Which of 11 sheets that contain tin has an electron affinity of 4.43 eV, within 0.10 eV? Candidates are calculated one at a time with PBE0@PBE in GPAW. Before the calculations, the structures were relaxed using PBE+D3(BJ). The table below lists the band gap of each candidate, taken from earlier calculations.

```
candidate	form	band gap (eV)
SnSe2	single layer	2.080
SnS2	single layer	3.089
PtSnS4	2 layers	2.694
Mg2SnBr6	single layer	4.358
Sn2BrN	single layer	1.452
BaSnF4	single layer	5.867
Na2SnH6O6	single layer	6.387
SnPbO2	4 layers	1.951
GeSnS4	3 layers	2.305
Hf2SnSe3S3	2 layers	1.813
Sn2SeS3	3 layers	2.588
```

For sheets that contain tin, earlier results indicate that the electron affinity is mostly smaller when the band gap is larger. This rule guided the next choice.

The first candidate is SnPbO2, with an electron affinity of 2.22 eV. Too low a value calls for a smaller band gap. The next candidate, Sn2BrN with 1.452 eV, gives 4.40 eV. With this result the search is complete: this crystal is the one required.